Finding a crystal with the right mean nearest-neighbour distance among crystals of space group R3m

We have 11 crystals of space group R3m, and we want the one whose mean nearest-neighbour distance comes to 2.421 Å, give or take 0.030 Å. Each candidate gets its own PBEsol calculation in the unnamed code.

For every candidate we already know the mean atomic mass, listed below.

| candidate | mean atomic mass (u) |
|---|---|
| TiC | 29.9 |
| Ga7As6P | 69.2 |
| BiFeO3 | 62.6 |
| BiSb | 165.4 |
| CoNiPd2 | 82.6 |
| ZrSnS3 | 61.2 |
| CuGePS | 49.8 |
| Ga4In4Bi4Sb3As | 125.9 |
| SrCaIr3O8 | 64.0 |
| Al2Ga3Sb5 | 87.2 |
| AlInAsP | 61.9 |

We can use a trend from earlier results: among crystals of space group R3m, the mean atomic mass and the mean nearest-neighbour distance mostly rise together. So when the mean nearest-neighbour distance should be larger, we pick a candidate whose mean atomic mass is higher. Our first choice is Al2Ga3Sb5, and we get 2.651 Å. Too high. AlInAsP, whose mean atomic mass is 61.9 u, is lower in mean atomic mass and gives 2.430 Å. That matches the target of 2.421 Å, and we can stop after two runs.